## Searching crystals that contain carbon for a given longitudinal speed of sound

Target: a longitudinal speed of sound of 5.3 km/s, within 0.1 km/s. Candidates: 11 crystals that contain carbon. Each is calculated in turn with r2SCAN in the unnamed plane-wave code.

The table lists the known mean atomic mass for each candidate.

| candidate | structure | mean atomic mass (u) |
|---|---|---|
| Ge3C | P-4m2 | 57.48 |
| NbC | zinc blende | 52.46 |
| Hf2TiC2N | P-3m1 | 73.81 |
| TiWC | P3m1 | 81.24 |
| Hf2TaC2N | P-3m1 | 95.99 |
| Hf2VCN2 | P3m1 | 74.66 |
| ZrC | rock salt | 51.62 |
| ZrW3C4 | R-3m | 86.35 |
| SiSn3C4 | P-43m | 54.03 |
| HfWC | P3m1 | 124.78 |
| TiWC | I-4m2 | 81.24 |

Earlier results for crystals that contain carbon suggest that a higher mean atomic mass usually comes with a lower longitudinal speed of sound. The search uses this.

The first candidate is NbC, with a longitudinal speed of sound of 7.2 km/s. Too high. Next comes Hf2TaC2N, with a higher mean atomic mass of 95.99 u. Result: 6.4 km/s. The last result is too high. A higher mean atomic mass points to HfWC (124.78 u), which gives 5.3 km/s. The result lies within the tolerance, so this is the crystal being sought.